For ZrPtSi2 (Pmn2_1), we search for the share of Si replaced by Ge at which the volume per atom equals 16.000 Å³ within 0.100 Å³. All runs use PBE in Quantum ESPRESSO 7.5. Runs are possible at 0, 25, 50, 75 and 100 %, and at no other setting.

We start at 25 % and obtain 16.634 Å³.

This exceeds the target, and one point cannot tell the direction. A second run at 75 % gives 17.782 Å³.

That moves away from the target, so the next run is at 0 %, in the opposite direction, and yields 15.940 Å³.

This matches the target 16.000 Å³ within the tolerance, so no further run is needed. The search uses three runs.